# Searching crystals of space group I-4m2 for a target Debye temperature

This search looks for a Debye temperature of 467.99 K, within 10.00 K, among 10 crystals of space group I-4m2, calculating one candidate at a time with MACE-MPA-0 in MACE. Earlier calculations provide these mean nearest-neighbour distances for the candidates:

```json
[
  {"candidate": "GaIn2As2P", "mean nearest-neighbour distance (Å)": 2.5537},
  {"candidate": "ZrNiRuSi2", "mean nearest-neighbour distance (Å)": 2.4544},
  {"candidate": "Zn3Te2S", "mean nearest-neighbour distance (Å)": 2.5525},
  {"candidate": "GaIn2Bi2P", "mean nearest-neighbour distance (Å)": 2.6988},
  {"candidate": "ZrHfSi2S8", "mean nearest-neighbour distance (Å)": 2.2128},
  {"candidate": "Na2LaNdO4", "mean nearest-neighbour distance (Å)": 2.4226},
  {"candidate": "Al4GaSb2As3", "mean nearest-neighbour distance (Å)": 2.5379},
  {"candidate": "GaIn2Sb2P", "mean nearest-neighbour distance (Å)": 2.6516},
  {"candidate": "LaNbSiGeO8", "mean nearest-neighbour distance (Å)": 1.8096},
  {"candidate": "ThHfSi2O8", "mean nearest-neighbour distance (Å)": 1.7547}
]
```

In earlier results for crystals of space group I-4m2, those with a larger mean nearest-neighbour distance mostly have a lower Debye temperature. The choice of candidate follows this trend. First calculated is Na2LaNdO4: 379.86 K. Below the target. Next is ZrHfSi2S8, whose mean nearest-neighbour distance is smaller at 2.2128 Å, giving 330.46 K. The result for ZrHfSi2S8 moved away from the target, against the rule of thumb, so the mean nearest-neighbour distance is not all that counts. The search goes on. A smaller mean nearest-neighbour distance should raise the result, so ThHfSi2O8 (1.7547 Å) follows and gives 460.83 K. That matches the target of 467.99 K, so this is the crystal sought. The search ends after three runs.